Among 13 crystals of four elements, one with a band gap of 4.0 eV (tolerance 0.1 eV) is sought. The band gap is calculated candidate by candidate using PBE in SIESTA. Before these calculations, the structures had been relaxed using PBEsol. The candidates are listed below with their mean atomic mass, which is already known.

| candidate | mean atomic mass (u) |
|---|---|
| Ga4In4SbAs7 (Amm2) | 86.52 |
| In4SiPbP4 (Amm2) | 81.85 |
| LaCoCuSi2 (I-4m2) | 63.51 |
| YAlInN3 (C2/m) | 45.45 |
| Sr2TiPbO6 (I4/m) | 52.63 |
| Ca4Zr3HfS12 (Pm) | 49.86 |
| Y3AlIn2N6 (P31m) | 50.62 |
| SrTi2SnO6 (Fm-3m) | 39.81 |
| AlAuIr3B7 (Pm) | 73.02 |
| ZrTaNb2N4 (P4/mmm) | 64.25 |
| Li2TaNbO6 (C2/m) | 38.37 |
| Al5NiCuPt2 (P3m1) | 71.92 |
| CaMgGe2O6 (R-3) | 30.56 |

Earlier results for crystals of four elements show that those with a higher mean atomic mass mostly have a smaller band gap, which guides the choice of candidate.

1. The first candidate is LaCoCuSi2, with a band gap of 0.0 eV.
2. As the result is too low, the search moves to a lower mean atomic mass, choosing CaMgGe2O6 (30.56 u). This gives 4.0 eV.

That matches the target of 4.0 eV, and the search stops after two runs.